### Finding the biaxial strain in the (0001) plane that gives NbMoN2 (P-6m2) a target strain normal to the plane

This brief looks for the biaxial strain in the (0001) plane at which NbMoN2 (P-6m2) has a strain normal to the plane of 0.654 %, to within 0.100 %. The calculations use PBE and are run with Quantum ESPRESSO 7.5. For reference, the available settings are -2, -1, +1 and +2 %, and no others.

We begin at +2 %, which gives −1.232 %. A value that is too low calls for a change of setting, and a crystal that is stretched in a plane usually gets thinner across it. The next choice is +1 %, with a result of −0.634 %.

A straight line through the last two runs reaches the target at about −1.2 %. The nearest available setting is −1 %, which gives 0.678 %. This lies within the tolerance, so the search ends after three runs.